Goal: find, among 16 crystals that contain indium, a crystal whose band gap is 0.67 eV within 0.10 eV. Calculations use LDA in GPAW, one candidate at a time. Structures were relaxed beforehand with HSE06.

The mean atomic mass of each candidate is already known and is listed below.

| candidate | structure | mean atomic mass (u) |
|---|---|---|
| Na2InH4BrO4 | P4/nmm | 25.73 |
| CaInAgSe3 | Cm | 83.28 |
| In2Ag2TeSe3 | C2 | 101.24 |
| AlInAs2 | P3m1 | 72.91 |
| InCuO2 | R-3m | 52.59 |
| AlGa3In6P10 | C2 | 61.74 |
| Ga3In2As5 | Imm2 | 81.34 |
| In2S3 | Cc | 65.16 |
| Ga2In3P5 | I-4m2 | 63.88 |
| MgInAgSe3 | Cm | 80.65 |
| In2CdSiO6 | R-3 | 46.61 |
| InAlN2 | Pna2_1 | 42.45 |
| InCu2BS4 | I-4 | 47.62 |
| Na2InH4O4F | P4/nmm | 20.65 |
| YIn3O6 | R3 | 52.94 |
| Na2InH4IO4 | P4/nmm | 29.64 |

Guiding the choice: in earlier results for crystals that contain indium, those with a higher mean atomic mass mostly had a smaller band gap.

Starting with YIn3O6, the result is 1.97 eV. Above target, so the next pick is MgInAgSe3, whose mean atomic mass, 80.65 u, is higher. Result: 0.00 eV. The linear estimate from the last two results is a mean atomic mass of about 71.23 u. Of the crystals left, AlInAs2, at 72.91 u, is nearest, and it gives 0.19 eV. Since this falls short, a candidate with a lower mean atomic mass is chosen: Ga2In3P5 (63.88 u), which returns 0.68 eV. This is the crystal we were looking for, so the search stops here.